# Screening crystals that contain chlorine for a target maximum zone-centre phonon frequency without LO shift

One candidate at a time, LDA runs in SIESTA 5.4.2 look for a crystal among 13 crystals that contain chlorine with a maximum zone-centre phonon frequency without LO shift of 561.7 cm⁻¹, within 20.0 cm⁻¹.

The table lists the bulk modulus of each candidate, as known from earlier calculations.

\begin{tabular}{lrr}
\hline
candidate & structure & bulk modulus (GPa) \\
\hline
WPCl & P-6m2 & 76 \\
Pd2NCl & P-4m2 & 136 \\
LiAgCl2 & R-3m & 48 \\
BaBiClO2 & Cmcm & 50 \\
Li4I3Cl & P3m1 & 17 \\
LiCl & rock salt & 43 \\
NaLiCl2 & P4/mmm & 35 \\
PbBiClO2 & Cmcm & 62 \\
Zn3CdCl8 & R-3m & 31 \\
Mg2BrCl3 & P3m1 & 27 \\
Zr2BrN2Cl & R3m & 60 \\
TiSnCl6 & Fm-3m & 38 \\
Hf2BrN2Cl & R3m & 63 \\
\hline
\end{tabular}

The choice is guided by earlier results for crystals that contain chlorine: a higher bulk modulus has mostly come with a higher maximum zone-centre phonon frequency without LO shift. First candidate: Li4I3Cl, with a maximum zone-centre phonon frequency without LO shift of 383.4 cm⁻¹. To go up, the next choice is BaBiClO2, whose bulk modulus of 50 GPa is higher. It gives 555.8 cm⁻¹. The result meets the target of 561.7 cm⁻¹, which ends the search with this crystal.